Using VASP 6.6.1 with r2SCAN, we search for the strain along [1-100] under uniaxial stress at which BaAu5 (P6/mmm) reaches a mean nearest-neighbour distance of 2.9098 Å, within 0.0008 Å. Calculations are available only at the following settings: 0, +1.5, +3 and +4.5 %.

A first run at +3 % yields 2.9041 Å. The result is too low, but one run says nothing about the direction. A second run at 0 % gives 2.9161 Å. A straight line through the last two runs reaches the target at about +1.6 %. The nearest available setting is +1.5 %, which gives 2.9100 Å. This is within the tolerance of the target, so the search ends here.